**Matching a target electron affinity within films that contain sulfur**

Using HSE06@PBE in GPAW, candidates among 16 films that contain sulfur are calculated one by one until one has an electron affinity within 0.100 eV of 3.422 eV. All structures come from an earlier relaxation with PBEsol, a different method. The band gap of each candidate is known from earlier calculations:

| candidate | crystal structure | film | band gap (eV) |
|---|---|---|---|
| HfSnS4(100) | P2_1 | 18.6 Å | 1.353 |
| KBiS2(11-20) | – | 10 Å, K at the surface | 1.837 |
| ZnHgS2(11-20) | P3m1 | 5.9 Å | 2.804 |
| Pb2TeS(11-20) | P3m1 | 8.6 Å | 1.016 |
| SrS(110) | – | 8 Å, Sr at the surface | 3.206 |
| ZrHfS4(010) | P2_1/c | 12.5 Å | 1.937 |
| Na2LiH3S3(100) | – | 11 Å, Li at the surface | 4.215 |
| Sn2SeS3(110) | Imm2 | 5.2 Å | 1.970 |
| ZrSO(001) | P2_13 | 11.4 Å | 3.207 |
| SnSeS(110) | Imma | 8.0 Å | 1.473 |
| Ga4Se5S(010) | – | 12 Å, S at the surface | 2.177 |
| Mg2ZnS3(11-20) | P-3m1 | 3.6 Å | 3.001 |
| Pb6SeS5(10-10) | P-3m1 | 7.3 Å | 1.497 |
| AgPS3(010) | C2/m | 13.5 Å | 2.599 |
| Zn2CdHgS4(010) | Cm | 5.9 Å | 3.022 |
| CdS2(001) | Pa-3 | 6.3 Å | 2.198 |

Earlier results for films that contain sulfur show that those with a larger band gap mostly have a smaller electron affinity. This guides the choice of the next candidate. First comes Pb2TeS(11-20). Its electron affinity is 3.713 eV. To bring the value down, HfSnS4(100) is taken next, since its band gap is larger (1.353 eV). The result is 5.644 eV. The result for HfSnS4(100) moved away from the target, against the rule of thumb, so band gap is not all that counts. The search continues. Since the value is too high, the search moves to a larger band gap. The choice is SrS(110) (3.206 eV), which gives 1.684 eV. Drawing a straight line through the last two results gives a band gap of about 2.393 eV for the target. Next, then, is CdS2(001) (2.198 eV), with 3.478 eV. This is the crystal that was looked for, so the search ends here.